Strain along [1-100] under uniaxial stress and the volume per atom of CaMg2Bi2 (P-3m1)

This part of the data set records a search for the strain along [1-100] under uniaxial stress that brings the volume per atom of CaMg2Bi2 (P-3m1) to 29.340 Å³, to within 0.010 Å³, using calculations with PBEsol in VASP 6.6.1. Runs can be carried out at -1, -0.5, 0, +0.5 and +1 % and at no other settings.

The initial run is made at 0 % and gives 29.481 Å³.

The value so far was too high, and since stretching a crystal usually gives it more volume, the search moved to −1 %, which gave 29.346 Å³. The result falls within the tolerance around the target 29.340 Å³, which ended the search after two runs.